## Search over share of Se replaced by S for the target lattice parameter c of Ga2TeSe2 (I4_1md)

Runs with HSE06 in VASP determine at which share of Se replaced by S the lattice parameter c of Ga2TeSe2 (I4_1md) equals 10.758 Å, within 0.030 Å. The search is limited to the settings 0, 25, 50, 75 and 100 %.

A first run at 0 % returns 10.886 Å. An extreme setting gives the first value, and that value is too high. The search therefore continues on the one remaining side with 25 %, which returns 10.750 Å. The search ends at 25 % with 10.750 Å, close enough to 10.758 Å, after two runs. Interpolating between the runs puts exactly 10.758 Å at about 23.5 %.